Using PBE+D3(BJ) in the unnamed code, runs at several settings of the biaxial strain in the (0001) plane are made until the electronic permittivity of MoS2 (P6_3/mmc) lies within 0.02 of 12.62. The available settings are limited to -1.6, -0.8, 0, +0.8 and +1.6 %.

At 0 %, the first run yields 12.75. Being above the target, this result alone does not show which way to move. A run at +1.6 % gives 13.01. A straight line through the last two runs reaches the target at about -0.80 %. The nearest available setting is -0.8 %, which gives 12.66. Moving further in the same direction, to -1.6 %, gives 12.61. The result lies within the tolerance, so the search stops here. By interpolation, the setting for exactly 12.62 is about -1.440 %.